The task is to pick, from 11 crystals of space group I-42d, a crystal whose band gap is 3.0 eV, give or take 0.2 eV. Each candidate is calculated in turn with optB88-vdW, using CP2K. Earlier calculations give us the volume per atom of every candidate. These values are collected in the following table.

| candidate | volume per atom (Å³) |
|---|---|
| LiAlSe2 | 23.354 |
| SiO2 | 14.325 |
| CdPbAs2 | 31.457 |
| LiAlTe2 | 30.262 |
| AlAgTe2 | 31.794 |
| LiAlS2 | 19.752 |
| SiS2 | 21.844 |
| LiAlO2 | 10.213 |
| CdGeAs2 | 26.777 |
| AgGaS2 | 22.297 |
| ZnSnAs2 | 26.779 |

Earlier results for crystals of space group I-42d show that those with a larger volume per atom mostly have a smaller band gap. We can use this to guide our choice among the candidates.

We begin the search with SiO2. The result is 6.6 eV.

The result is above the target. Moving to a larger volume per atom leads to CdGeAs2, whose volume per atom is 26.777 Å³. The calculation gives 0.0 eV.

The last two results define a straight line, and that line meets the target at a volume per atom of about 21.117 Å³. Of the remaining candidates, SiS2, with 21.844 Å³, is the best match. It gives 3.1 eV.

Because this result is within the tolerance, this crystal is the one we were looking for.